Adjusting the biaxial strain in the (0001) plane to set the band gap of Al3GaO6 (R-3)

This search aims to find the biaxial strain in the (0001) plane at which Al3GaO6 (R-3) attains a band gap of 4.311 eV, to within 0.030 eV, using PBE calculations in ABINIT. Because the runs could be performed only at -1, 0, +1 and +2 %, the search for the wanted value is restricted to these settings.

At -1 %, the initial run gives 4.731 eV. With the first run at a limit of the range and its value too high, the search could move in one direction only. It turned next to 0 %, and the result was 4.550 eV. A linear estimate from the last two runs points to about +1.3 %, so we run at +1 %, the closest available setting, and obtain 4.320 eV. The result falls within the tolerance, which ends the search after three runs.